The question was which of 10 crystals that contain tantalum has a maximum zone-centre phonon frequency without LO shift of 724.20 cm⁻¹, within 20.00 cm⁻¹. The maximum zone-centre phonon frequency without LO shift was calculated with PBE in VASP 6.6.1, for one candidate at a time.

The mean nearest-neighbour distance of each candidate is known from earlier calculations and is listed below.

\begin{tabular}{lr}
\hline
candidate & mean nearest-neighbour distance (Å) \\
\hline
TaC (rock salt) & 2.239 \\
ScTaPb2Se6 (Fm-3m) & 2.761 \\
Li2TaNbO6 (P4/mmm) & 2.129 \\
TaGaC2 (R3m) & 2.031 \\
Ta2Nb3N5 (C2) & 2.230 \\
NaTaO3 (Pnma) & 2.086 \\
Ba2ScTaO6 (Pmm2) & 2.174 \\
ScTaO4 (Cmmm) & 2.013 \\
TaSiAs (P4/nmm) & 2.621 \\
TiTaCo2 (P4/mmm) & 2.555 \\
\hline
\end{tabular}

Earlier results for crystals that contain tantalum show that those with a larger mean nearest-neighbour distance mostly have a lower maximum zone-centre phonon frequency without LO shift, and this was used to guide the choice of candidates. A value of 558.19 cm⁻¹ was obtained for Ta2Nb3N5, the first candidate. To bring the result up, TaGaC2 was taken next, as its mean nearest-neighbour distance of 2.031 Å is smaller. It gave 759.71 cm⁻¹. A straight line through the last two results puts the target at a mean nearest-neighbour distance of about 2.066 Å. Of the candidates left, NaTaO3 comes nearest (2.086 Å), and it gave 915.17 cm⁻¹. The rule of thumb did not hold for NaTaO3: its result lies further from the target. So more than the mean nearest-neighbour distance counts, and further candidates were calculated. To bring the result down, Ba2ScTaO6 was taken next, as its mean nearest-neighbour distance of 2.174 Å is larger. It gave 723.38 cm⁻¹. This agrees with the target of 724.20 cm⁻¹ within the tolerance, and the search was concluded with this crystal. In total, four runs were made.